The question is at which biaxial strain in the (0001) plane the mean nearest-neighbour distance of ZrSeS (P3m1) reaches 2.6106 Å, within 0.0020 Å. I answered it with rev-vdW-DF2 calculations in Quantum ESPRESSO. I can only run the calculations at 0, +1, +2 and +3 %, so the answer has to come from one of those settings.

At 0 % the first calculation gives 2.6077 Å. The current value is too low. I went to +1 % because stretching a crystal usually moves its atoms apart, and that run returned 2.6153 Å. Between the neighbouring settings 0 % and +1 %, the result crosses 2.6106 Å, yet both miss the tolerance. The best I have is 0 %, at 2.6077 Å. If you draw a straight line between the two, it reaches 2.6106 Å at about +0.4 %.